Find the biaxial strain in the (100) plane for which the median optical transition energy of MgSiAs2 (I-42d) is 5.800 eV, to within 0.004 eV. The median optical transition energy comes from r2SCAN (shifted to the r2SCAN0 gap) calculations in VASP. The available settings are -4.5, -3, -1.5 and 0 %. There are no runs at any other setting.

The first calculation, at 0 %, yields 5.761 eV.

We started at one end of the settings and landed too low. So the search continues on the only side left, with -1.5 %, giving 5.798 eV.

This lies within the tolerance of the target, and the search is done.